**Picking a crystal from crystals that contain molybdenum by its formation energy**

Which of 10 crystals that contain molybdenum had a formation energy of -0.523 eV/atom, within 0.020 eV/atom? To find out, we calculated the formation energy of one candidate at a time, using PBE in GPAW. Earlier calculations had given us the mean nearest-neighbour distance for each candidate. The table below lists them.

| candidate | structure | mean nearest-neighbour distance (Å) |
|---|---|---|
| W2Mo | P-3m1 | 2.75 |
| Ta2Mo2Si7Ge | Imm2 | 2.67 |
| HfTaMoC3 | C2/c | 2.22 |
| TiNiMo2Ge8 | Pm | 2.57 |
| ZrMoSi | Fmmm | 2.64 |
| WMoO5 | I4mm | 1.88 |
| IrMo | Pmma | 2.73 |
| ZrMo4N5 | Immm | 2.14 |
| WMoS6 | P4mm | 2.22 |
| TiAlMo | P3m1 | 2.79 |

We used a trend seen in earlier results for crystals that contain molybdenum: those with a larger mean nearest-neighbour distance mostly had a higher formation energy. This guided which candidate we picked.

1. As the first candidate we took Ta2Mo2Si7Ge. The result was -0.386 eV/atom.
2. Too high. We moved to a crystal with a smaller mean nearest-neighbour distance and chose ZrMoSi, at 2.64 Å. Its result was -0.521 eV/atom.

This was the crystal we had been looking for, so the search stopped here.